### How the density of TiTa3Si8 (C222) depends on strain along [010] under uniaxial stress: status of the search

I am looking for the strain along [010] under uniaxial stress at which the density of TiTa3Si8 (C222) comes to 7.870 g/cm³ (within 0.009 g/cm³), using MACE-MPA-0 in MACE 0.3.16. Runs are possible only at -2.4, -1.2, 0, +1.2 and +2.4 %, so the answer has to come from these settings.

I started at +2.4 %, which gives 7.730 g/cm³. The value so far was too low. Since stretching a crystal usually lowers its density, I moved to 0 %, on the side this points to, and obtained 7.825 g/cm³. Fitting a line to the last two runs puts the target at about -1.1 %, so I went to -1.2 % as the nearest setting. It gives 7.868 g/cm³. This is within the tolerance, so I stopped the search after three runs.